Among 13 crystals of space group P6_3/mmc, a crystal with a density of 2.4 g/cm³, within 0.4 g/cm³, was sought. The density was calculated for one candidate at a time with PBE in the unnamed plane-wave code. The following table lists the known mean atomic mass of each candidate.

```
candidate	mean atomic mass (u)
V2Be	37
AlTlP	87
WPb3	201
AuSi3	70
Nb2BS	57
W2C3	81
Mo2Te	106
RbFe3	63
LiCuCl3	35
K3Pd	56
Sn3H	89
PbTe	167
TlRuS3	80
```

Earlier results for crystals of space group P6_3/mmc show that those with a higher mean atomic mass mostly have a higher density. This trend guided the choice of candidates.

The calculation for AuSi3, taken first, yields 7.2 g/cm³.

This is above the target, so a crystal with a lower mean atomic mass was chosen next: LiCuCl3, whose mean atomic mass is 35 u. It gives 2.6 g/cm³.

This crystal meets the criterion, and the search stops here.